We're looking among 10 crystals that contain thallium for one with a volume per atom of 14.1 Å³, give or take 0.5 Å³. Each candidate is calculated with PBEsol in Quantum ESPRESSO 7.5, one after the other.

For each candidate the mean atomic mass is already available, as listed below.

```
candidate    structure  mean atomic mass (u)
Sc2TlAs2P        P-6m2                    79
Tl2BrCl           R-3m                   131
ScTlSeS            R3m                    90
Li2TlCuS2        P-6m2                    58
AlTlF4          P4/mmm                    51
GaTlSb2         P4/mmm                   129
ScTi2TlS6         Pmm2                    54
CsScTl2F6         I4/m                    70
Ti12In2TlSn      P-6m2                    70
KAl2TlH8          Cmmm                    25
```

So for crystals that contain thallium, the earlier results suggest a rule: when the mean atomic mass is higher, the volume per atom is mostly larger too. We use that to pick candidates. We start with GaTlSb2, and its volume per atom comes out at 25.8 Å³. The result is above the target, so we pick a crystal with a lower mean atomic mass, namely Ti12In2TlSn at 70 u, and get 17.5 Å³. If we draw a straight line through the last two points, the target sits at a mean atomic mass near 46 u. The closest remaining candidate is AlTlF4, at 51 u, which gives 14.0 Å³. Since the result is within the tolerance of the target value, this is the crystal we wanted.